At which biaxial strain in the (001) plane does the minimum direct gap of Si2As3PO14 (P1) come to 2.877 eV, to within 0.020 eV? This is answered here by PBEsol calculations using VASP 6.6.1. Calculations are available only at the settings -2, -1, 0, +1 and +2 %.

Starting at 0 %, the calculation yields 2.692 eV.

Too low a value is obtained, and with one run alone the direction cannot be judged. A second run at +2 % gives 2.444 eV.

Moving this way led away from the target, so the next run is made at −1 %, yielding 2.793 eV.

On a straight line through the last two results the target lies near −1.7 %. This is approximated by −2 %, which gives 2.877 eV.

The result agrees with the target, 2.877 eV, to within the tolerance. The search is therefore stopped.